## Finding a crystal with the wanted formation energy among crystals of space group Cm

I looked for a crystal among 12 crystals of space group Cm with a formation energy of −0.3256 eV/atom, give or take 0.0200 eV/atom. Each candidate was calculated in turn with PBE+D3 in CP2K.

I collected the mean nearest-neighbour distance of the candidates from earlier calculations in this table:

\begin{tabular}{lr}
\hline
candidate & mean nearest-neighbour distance (Å) \\
\hline
GaIn4Sb3P2 & 2.591 \\
Cd2SbPS6 & 2.315 \\
AlGaInAs3 & 2.498 \\
Ge7C & 2.255 \\
Bi3SbTe3S3 & 2.856 \\
LuGa3O6 & 1.912 \\
Zn4Se3S & 2.392 \\
Ga2InSbAs2 & 2.543 \\
AlGa2SbAs2 & 2.507 \\
Sb4Te3S3 & 2.784 \\
Al5InAs2P4 & 2.410 \\
AlGa2InS6 & 2.375 \\
\hline
\end{tabular}

I chose the next candidate using a trend from earlier results for crystals of space group Cm: where the mean nearest-neighbour distance is larger, the formation energy is mostly higher as well. First candidate: Zn4Se3S, with −0.7799 eV/atom. To bring the value up I chose GaIn4Sb3P2, with a larger mean nearest-neighbour distance (2.591 Å). It gives −0.1867 eV/atom. By a straight line through the two latest results, the target lies near a mean nearest-neighbour distance of 2.544 Å. So next is Ga2InSbAs2, at 2.543 Å: −0.2575 eV/atom. Above the target, so I went to a smaller mean nearest-neighbour distance. AlGa2SbAs2 (2.507 Å) gives −0.3179 eV/atom. This crystal fits the target within the tolerance, and I stopped the search after four runs.